## Reaching a target density for CdBr2 (R-3m) by varying the pressure

This section asks which pressure gives CdBr2 (R-3m) a density of 5.59 g/cm³, within 0.04 g/cm³. Each run is a PBE+D3(BJ) calculation in VASP 6.6.1. The calculations are limited to a fixed set of settings, namely 0, 1, 2 and 4 GPa.

The first run, at 0 GPa, gives 5.19 g/cm³. So far the value is too low. Since pressure raises the density, the next run moves to the side that this points to, with 2 GPa, and gives 5.61 g/cm³. That is within the tolerance, so the search stops here.